To find the strain along [001] under uniaxial stress at which the density of HfTiV2N4 (Pmm2) comes to 8.14 g/cm³ within 0.01 g/cm³, we ran PET-OMat-S calculations in UPET. The possible settings were -1.6, -0.8, 0, +0.8 and +1.6 %, and runs were restricted to these.

The first run, at +1.6 %, gave 8.01 g/cm³. Because stretching a crystal usually lowers its density and the last result was too low, the next setting followed directly: +0.8 %. Its run gave 8.04 g/cm³. The last two runs, joined by a straight line, pointed to about -1.87 %. The next run was at -1.6 %, the nearest available setting, and gave 8.14 g/cm³. It lay within the tolerance, and the search stopped there.